For Li2AlGaO4 (Pc), we search for the biaxial strain in the (001) plane that gives a density of 3.380 g/cm³ within 0.007 g/cm³, using MACE-MPA-0+D3(BJ) in MACE. A run is possible at 0, +1, +2 and +3 %, and at no setting in between or beyond.

The first run, at 0 %, gives 3.429 g/cm³.

The value so far is too high. Since stretching a crystal usually lowers its density, the search moves to +1 %, which gives 3.384 g/cm³.

That matches the target of 3.380 g/cm³ within the tolerance, and the search ends after two runs.